**Finding the pressure at which TiAlGeN (P-6m2) reaches a target volume per atom**

For TiAlGeN (P-6m2), the pressure is varied until the volume per atom comes to 15.82 Å³, within 0.08 Å³. The calculations use rev-vdW-DF2 in Quantum ESPRESSO 7.5. Runs are possible at 0, 1.5, 3 and 6 GPa only.

At 0 GPa, the result is 16.41 Å³.

Pressure lowers the volume per atom. With the value too high, 3 GPa is the next setting, and it yields 15.44 Å³.

A straight line through the last two runs reaches the target at about 1.8 GPa. The nearest available setting is 1.5 GPa, which gives 15.86 Å³.

This matches the target within tolerance. Three runs in total.

The runs are summarized below in the order in which they were performed.

\begin{tabular}{lr}
\hline
pressure (GPa) & volume per atom (Å³) \\
\hline
0 & 16.41 \\
3 & 15.44 \\
1.5 & 15.86 \\
\hline
\end{tabular}